I want to find which of 10 films that contain tin has a surface energy of 0.949 J/m², within 0.030 J/m². I calculate the surface energy one candidate at a time with MACE-MPA-0 in MACE.

From earlier calculations I already have the mean nearest-neighbour distance for every candidate, listed below.

| candidate | crystal structure | film | mean nearest-neighbour distance (Å) |
|---|---|---|---|
| AuPdSn8(100) | C222 | 6.6 Å | 2.8014 |
| PdSn(100) | Pnma | 6.2 Å | 2.6875 |
| InSn(10-10) | NiAs type | 15.9 Å | 3.0547 |
| SnPbTe2(010) | C2/m | 11.5 Å | 3.1138 |
| Sn3Te2(010) | P2_1/m | 4.0 Å | 2.9512 |
| Mg2SiSnN4(100) | I-4 | 7.1 Å | 1.8591 |
| GeSnO4(010) | P2_1/c | 7.0 Å | 1.9023 |
| TiSnO4(010) | Cmmm | 13.4 Å | 1.9848 |
| GeSn(100) | C2/m | 8.1 Å | 2.7049 |
| NiCuAgSn(110) | F-43m | 4.4 Å | 2.6401 |

The choice is guided by earlier results for films that contain tin, where a larger mean nearest-neighbour distance has mostly come with a lower surface energy.

1. The first run, on Mg2SiSnN4(100), gives 2.704 J/m².
2. Too high, so I move to a larger mean nearest-neighbour distance and pick Sn3Te2(010) (2.9512 Å). The result is 0.137 J/m².
3. The last two results define a straight line that reaches the target at a mean nearest-neighbour distance of about 2.6057 Å. Of the candidates not yet calculated, NiCuAgSn(110) (2.6401 Å) is closest, and its result is 0.775 J/m².
4. That is too low, so I take a crystal with a smaller mean nearest-neighbour distance: TiSnO4(010), with 1.9848 Å. It gives 0.720 J/m².
5. Against the rule of thumb, TiSnO4(010) takes the value further from the target. So the mean nearest-neighbour distance is not the only factor, and the search continues. To bring the value up I go to a smaller mean nearest-neighbour distance: GeSnO4(010) at 1.9023 Å gives 0.957 J/m².

This crystal meets the target within the tolerance, and I stopped after five runs.